At which biaxial strain in the (0001) plane does Zn2Cd2HgS5 (R3m) attain a volume per atom of 24.385 Å³ (tolerance 0.050 Å³)? This is addressed with PBE calculations performed in VASP 6.6.1. Calculations are available only at the following settings: 0, +1, +2 and +3 %.

An initial run at 0 % gives 23.812 Å³. The result so far is too low. Given that stretching a crystal usually gives it more volume, +1 % is chosen next and yields 24.113 Å³. A linear fit to the two most recent results places the target near +1.9 %. At +2 %, the nearest setting available, the result is 24.417 Å³. With this result inside the tolerance, the search concludes after three runs.